At what share of Bi replaced by Sb does the film height of Bi2Se3 (single layer) come to 6.96 Å? A result within 0.01 Å is accepted, and each run is made with PBEsol in VASP 6.6.1. Calculations can be carried out at the following settings only: 0, 16.7, 66.7, 83.3 and 100 %.

A first run is made at 0 %, and a value of 6.98 Å is obtained. At the first setting, which lies at one end of those available, the value is too high. It follows that the next candidate is 16.7 %. This run gives 6.95 Å.

This value is accepted, as it lies within the tolerance of the target. By interpolation between the runs, a value of exactly 6.96 Å is estimated at approximately 11.1 %.